**Which of the crystals of space group Cm meets a target band gap**

Target: a band gap of 1.994 eV, within 0.050 eV. Candidates: 12 crystals of space group Cm. Method: HSE06@PBE in GPAW 26.7.0, one candidate per run. The geometries used here were relaxed with PBEsol in an earlier step. The candidates and their known mean atomic masses:

| candidate | mean atomic mass (u) |
|---|---|
| Si5Sn3 | 62 |
| Zn3CdTeSe3 | 84 |
| Al6SbAsP4 | 40 |
| Pt4Se3S5 | 98 |
| CaGaTlN2 | 68 |
| AlIn2N3 | 50 |
| Al5GaPN5 | 25 |
| HgPb4SeS4 | 124 |
| B8P3N5 | 16 |
| Zn3Cd3SeS5 | 64 |
| Al3B3PN5 | 18 |
| Cd4SeS3 | 78 |

Within crystals of space group Cm, earlier results indicate that the band gap is mostly smaller where the mean atomic mass is higher. This guides which candidate comes next.

For Si5Sn3, the first candidate, the band gap comes out as 0.650 eV.

Too low, so the search moves to a lower mean atomic mass and takes B8P3N5 (16 u), which yields 2.005 eV.

This crystal fits the target, and no further candidates are needed.